### Screening crystals that contain nitrogen for a specified elastic constant C44

Sought: one of 8 crystals that contain nitrogen with an elastic constant C44 of 79.2 GPa, within 4.0 GPa. Candidates are calculated one at a time with PET-MAD-S 1.6 in UPET. Values of the formation energy, taken from earlier calculations, are listed for all candidates.

| candidate | formation energy (eV/atom) |
|---|---|
| Zr2Nb2CN (P4mm) | -0.732 |
| Hf2Nb2CN3 (R-3m) | -1.391 |
| Zr3HfN4 (R-3m) | -1.966 |
| HfTi3CN3 (R3m) | -1.757 |
| AlWCN (P3m1) | -0.331 |
| Zr6CN5 (P-3m1) | -1.846 |
| YIn2N3 (P-3m1) | -0.646 |
| AlGaIn4N6 (P3m1) | -0.382 |

For crystals that contain nitrogen, earlier results link a higher formation energy to a lower elastic constant C44 in most cases. The choice follows this rule.

HfTi3CN3 is calculated first and gives 184.1 GPa. The value lies above the target, so AlGaIn4N6 is chosen for its higher formation energy, -0.382 eV/atom. It yields 57.2 GPa. Drawing a straight line through the two most recent results points to a formation energy of roughly -0.620 eV/atom. Among the candidates left, YIn2N3 lies closest, at -0.646 eV/atom, and its calculation returned 81.5 GPa. The result is within the tolerance. This crystal is the one sought, found after three runs.